One of 9 crystals that contain yttrium is wanted with an effective hole mass of 1.3 mₑ, within 0.1 mₑ. Candidates are calculated one at a time with LDA, using VASP 6.6.1. For every candidate, the band gap is known from previous calculations, as the following table shows.

```
candidate	band gap (eV)
YInN2 (I4_1/amd)	1.4
YAgSe2 (P3m1)	1.5
Y2Sc4AlInN8 (Fmmm)	0.5
CaY4CdSe8 (F-43m)	1.1
Y2AlGa2N5 (R3m)	0.3
LiY3TeSeS3 (P-6)	1.4
YTaO4 (P-4m2)	2.2
La2YAlO6 (R-3)	4.3
YScInN3 (C2/m)	0.9
```

Among crystals that contain yttrium, the band gap and the effective hole mass tend to rise together in earlier results, so a larger band gap points to a larger effective hole mass. This helps decide where to look. The calculation begins with YInN2 and returns 0.6 mₑ. The value lies below the target. A larger band gap is needed, and La2YAlO6, with 4.3 eV, gives 1.4 mₑ. The result sits close enough to the target to settle the matter, and the search ends with this crystal after two runs.